# Screening crystals of space group P-6m2 by Fermi velocity

The question is which of 14 crystals of space group P-6m2 reaches a Fermi velocity of 9.6 ×10⁵ m/s, within 0.3 ×10⁵ m/s. I compute the candidates one by one with PBE in ABINIT.

For each candidate, the volume per atom is available from earlier calculations:

```json
[
  {"candidate": "Al3Ag", "volume per atom (Å³)": 16.8},
  {"candidate": "InAgPCl", "volume per atom (Å³)": 26.5},
  {"candidate": "In3Ag", "volume per atom (Å³)": 24.6},
  {"candidate": "AgSn3", "volume per atom (Å³)": 25.4},
  {"candidate": "NiRu2Mo", "volume per atom (Å³)": 13.7},
  {"candidate": "HfWN2", "volume per atom (Å³)": 11.0},
  {"candidate": "TiWSi2", "volume per atom (Å³)": 15.0},
  {"candidate": "TiMoSi2", "volume per atom (Å³)": 15.0},
  {"candidate": "HfTaC2", "volume per atom (Å³)": 11.8},
  {"candidate": "CoNiRu2", "volume per atom (Å³)": 12.4},
  {"candidate": "CdSiN2", "volume per atom (Å³)": 13.1},
  {"candidate": "NbVC2", "volume per atom (Å³)": 12.0},
  {"candidate": "NiPtRu2", "volume per atom (Å³)": 13.7},
  {"candidate": "AlGaSbN", "volume per atom (Å³)": 21.0}
]
```

My choice was guided by earlier results for crystals of space group P-6m2. In these, a larger volume per atom mostly comes with a higher Fermi velocity. For CdSiN2, the first candidate, I get 3.9 ×10⁵ m/s. The result is too low. I move to a larger volume per atom and try In3Ag (24.6 Å³), which gives 9.9 ×10⁵ m/s. With this result, the search is complete. This is the crystal I was after.